Finding the biaxial strain in the (001) plane that gives Ba2HfTiO6 (Pmm2) the wanted band gap

Goal: find the biaxial strain in the (001) plane at which Ba2HfTiO6 (Pmm2) has a band gap of 2.60 eV, give or take 0.01 eV. Method: r2SCAN in VASP. Calculations were possible at -1.2, 0, +1.2 and +2.4 %, and at no other settings.

Run 1 at 0 % comes out at 2.74 eV.

That's too high, and one run doesn't show which way to go, so the next is at +2.4 %. It gives 2.60 eV. So +2.4 % it is, with 2.60 eV, close enough to 2.60 eV. That took two runs.